Which thickness of a film with (010) faces brings the ionisation energy of ZnBe2CdTe3Se (Cm) to 5.961 eV, give or take 0.005 eV? The answer comes from HSE06@PBE calculations in GPAW 26.7.0. For the crystal structures, a prior relaxation with PBEsol was used. At present, the runs are limited to 4.1, 6.2, 8.2 and 10.3 Å.

A first calculation at 10.3 Å yields 5.921 eV. A first run at the edge of the range gave a value that was too low. Because settings remain on one side only, 8.2 Å is tried next. It gives 5.959 eV. This is within the tolerance, so the search ends here.